This report tracks a search: we vary the thickness of a film with (100) faces for SrCl2 (Pnnm) until its electron affinity reaches 2.03 eV within 0.01 eV, calculating with r2SCAN in the unnamed code. At present the workflow accepts just the settings 6.6, 9.9, 13.2 and 16.5 Å.

At 13.2 Å, the first calculation yields 2.08 eV. We are above the target, but one result cannot show the direction. A second run at 9.9 Å gives 2.03 eV. This falls within the tolerance, which completes the search in two runs.